Our target is a substitution energy of -0.454 eV, with a tolerance of 0.060 eV, somewhere among 13 iodine-doped crystals that contain selenium. We calculate the candidates one by one with MACE-MPA-0+D3(BJ) in MACE 0.3.16.

Earlier calculations have already provided the distance to the site's neighbours of these candidates. They are listed here.

```
candidate    crystal structure                                                               defect  mean distance to neighbours (Å)
Zn3Cd3TeSe5               P3m1                                            I-doped, cell of 36 atoms                           2.9042
Ga4TeSe3                  P3m1  I-doped, +2.4% biaxial strain in the (0001) plane, cell of 32 atoms                           2.7637
W3MoTe2Se6                Pmm2                                            I-doped, cell of 24 atoms                           2.7617
WMoSe2S2                  P3m1                                            I-doped, cell of 24 atoms                           2.7586
W4SeS7                    P3m1                                            I-doped, cell of 48 atoms                           2.7179
WSe2                  P6_3/mmc                                            I-doped, cell of 24 atoms                           2.7812
WMoSe4                    Pmma                                            I-doped, cell of 24 atoms                           2.7355
Cd5TeSeS3                  R3m                                            I-doped, cell of 40 atoms                           2.9970
ZrHf2Se6                 P-3m1                                            I-doped, cell of 36 atoms                           2.9501
W3MoSe5S3                 P3m1                                            I-doped, cell of 36 atoms                           2.7330
Ga2SeS                     R3m                                            I-doped, cell of 28 atoms                           2.7370
GaInTeSe                  P3m1                                            I-doped, cell of 32 atoms                           2.7879
GaIn3Se2S2                P3m1                                            I-doped, cell of 32 atoms                           2.7837
```

Earlier results for iodine-doped crystals that contain selenium show that those with a larger distance to the site's neighbours mostly have a lower substitution energy. This guides which candidate to try next.

We start with I-doped Zn3Cd3TeSe5, which gives 0.367 eV. The result is above the target. We move to a crystal with a larger distance to the site's neighbours, I-doped Cd5TeSeS3 at 2.9970 Å, and obtain -0.450 eV. Since this matches -0.454 eV within the tolerance, the search ends with this crystal.